At which biaxial strain in the (0001) plane does the density of Ru (hcp) reach 12.27 g/cm³, within 0.03 g/cm³? To answer this I ran calculations with SCAN in GPAW. Please keep in mind that the runs are restricted to -1.6, -0.8, 0, +0.8 and +1.6 %.

A first run at 0 % gave a value of 12.54 g/cm³. It is known that stretching a crystal usually lowers its density. As the value was too high, the next run used +0.8 %, and the result was 12.40 g/cm³. Drawing a straight line through the last two results, one arrives at about +1.54 %. The closest setting available is +1.6 %, and it gave 12.26 g/cm³. With this result the target is met within the tolerance, after three runs.